# Screening films with (100) faces for a target work function

The question was which of 13 films with (100) faces had a work function of 3.63 eV, within 0.09 eV. The work function was calculated for one candidate at a time with AM05 in SIESTA. Before the search, the mean nearest-neighbour distance of every candidate was available from earlier work, and these values were tabulated as follows.

| candidate | crystal structure | film | mean nearest-neighbour distance (Å) |
|---|---|---|---|
| WMoSi2As2(100) | – | 8 Å, As at the surface | 2.6075 |
| HfPtSi2(100) | Pmn2_1 | 8.2 Å | 2.5337 |
| ZnAl4Cu(100) | I422 | 12.4 Å | 2.5198 |
| Ti3Nb3Se2O10(100) | – | 10 Å, Se at the surface | 2.0288 |
| WMoSi2Ge2(100) | – | 8 Å, Ge at the surface | 2.5926 |
| Al2WMoSi2(100) | – | 8 Å, Al at the surface | 2.5798 |
| WMoSi4(100) | – | 8 Å, Si at the surface | 2.5223 |
| Mg3Zn5Al2(100) | – | 8 Å, Al at the surface | 2.6913 |
| WO2(100) | rutile | 15.0 Å | 1.9404 |
| TiNbO4(100) | – | 10 Å, O at the surface | 1.9212 |
| Ti3Nb3S2O10(100) | – | 10 Å, S at the surface | 2.0080 |
| La2Bi(100) | I4/mmm | 6.9 Å | 3.3463 |
| Y2AlNi2(100) | Immm | 4.1 Å | 2.4912 |

In selecting candidates, I relied on the trend found earlier for films with (100) faces: those with a larger mean nearest-neighbour distance mostly showed a smaller work function.

1. First, WMoSi2Ge2(100) was calculated, with a result of 4.29 eV.
2. To bring the value down, the search moved to a larger mean nearest-neighbour distance: Mg3Zn5Al2(100), with 2.6913 Å, gave 4.07 eV.
3. Since the result was too high, the next candidate was chosen with a larger mean nearest-neighbour distance. This was La2Bi(100) (3.3463 Å), which gave 2.11 eV.

No candidate was found to meet the requirement. From the computed values and the search rule, the mean nearest-neighbour distance of the wanted crystal was expected to lie between 2.6913 Å and 3.3463 Å. None of the candidates not yet calculated fell there. The best result remained 4.07 eV, obtained for Mg3Zn5Al2(100), after three runs in total.